For Ga3Sb2As (P3m1), I want the biaxial strain in the (0001) plane that puts the volume per atom at 28.1 Å³, within 0.1 Å³. The runs use r2SCAN in VASP. Only the settings 0, +1, +2 and +3 % can be calculated here.

The run at 0 % comes first and gives 26.8 Å³. The value so far is too low. Since stretching a crystal usually gives it more volume, I moved to +2 %, which gave 27.7 Å³. The last two runs, joined by a straight line, point to about +2.9 %. I take +3 % as the nearest setting and obtain 28.1 Å³. With this, the search is done. The result is within the tolerance, and it took three runs.